## A search over the pressure for a target band gap in HfSn3O8 (I-42m)

The aim is a band gap of 2.62 eV for HfSn3O8 (I-42m), within 0.02 eV, by changing the pressure. Each setting was calculated with r2SCAN, using GPAW. Keep in mind that we can only run the calculations at 0, 2.5, 5, 7.5 and 10 GPa, so the answer has to be one of those settings.

At 7.5 GPa, the starting point, the result is 2.77 eV. That lies above the target, and from one run there is no way to know the right direction. So I checked 2.5 GPa, and it gives 2.61 eV. At 2.5 GPa the result is 2.61 eV, which is within range of 2.62 eV. So the search ends here, after two runs. By interpolation between the runs, the setting for exactly 2.62 eV is about 2.81 GPa.